Which of 14 crystals of space group C2 has a band gap of 0.65 eV, within 0.10 eV? The band gap is calculated with PBEsol in Quantum ESPRESSO, one candidate at a time.

The following table gives the known mean atomic mass for each candidate.

```
candidate      mean atomic mass (u)
CsRbTiI3Br3                      99
Ti2Cr6CN3                        38
MgZn2O3                          34
TaNb2P3                          77
CsAlSiO4                         36
Ga2In4Sb3As2P                    95
Si5Ge2C3                         32
In4N3F3                          56
Ge5Sn2Pb3                       122
HfTi                            113
K2GePbO4                         53
CaCu2GeSe2S2                     58
TaNb3N4                          64
Al2Ga2SbAs2P                     62
```

Among crystals of space group C2, a higher mean atomic mass mostly goes with a smaller band gap, according to earlier results. We use this to choose the next candidate. Our first choice is K2GePbO4, and its band gap is 2.81 eV. Too high. A higher mean atomic mass should help, so the next candidate is CsRbTiI3Br3, with a mean atomic mass of 99 u. It gives 0.69 eV. So CsRbTiI3Br3 is the crystal we were looking for. Its value of 0.69 eV meets the target after two runs.